Calculations with MACE-MPA-0+D3(BJ) in MACE 0.3.16 are used to identify the pressure that brings the lattice parameter c of WMoSeS3 (P3m1) to 12.2481 Å, within 0.0200 Å. For this purpose, computations are limited to the values 0, 1, 2 and 3 GPa.

An initial calculation at 0 GPa yields 12.5643 Å. The result so far is too high. The relation that pressure usually shortens the lattice parameters determines the side on which the search continues, and the calculation at 2 GPa yields 12.3023 Å. Since the previous change was in the right direction but too small, the setting is advanced to 3 GPa, where the result is 12.2132 Å. Although the results for the adjacent settings 2 GPa and 3 GPa enclose the target of 12.2481 Å, both lie outside the tolerance. Of the two, 3 GPa gives the closer value, 12.2132 Å. On a linear interpolation the target would be reached at about 2.6 GPa.